Among 10 crystals of space group P-6m2, we looked for a transverse speed of sound of 4.0 km/s, within 0.1 km/s. The transverse speed of sound was computed with r2SCAN in the unnamed plane-wave code for one candidate at a time.

Earlier calculations give the mean nearest-neighbour distance of every candidate. These values are listed below.

| candidate | mean nearest-neighbour distance (Å) |
|---|---|
| Mo2AsP | 2.4791 |
| Mo2SiP | 2.4592 |
| TiNbCo6 | 2.4450 |
| VMo3N4 | 2.1341 |
| TaNb3N4 | 2.2060 |
| SrCdSi | 2.8861 |
| InAg2Au | 2.8976 |
| VW2N3 | 2.1361 |
| TiTaCo6 | 2.4456 |
| Mo2SiC | 2.2929 |

We guided the choice by a trend seen in earlier results for crystals of space group P-6m2. Those with a larger mean nearest-neighbour distance mostly show a lower transverse speed of sound.

For SrCdSi, the first candidate, the transverse speed of sound is 2.6 km/s. To raise the result, we chose Mo2AsP, whose mean nearest-neighbour distance is smaller (2.4791 Å). This gives 4.0 km/s. The result lies within the tolerance. This crystal is the one sought for a target of 4.0 km/s, found after two runs.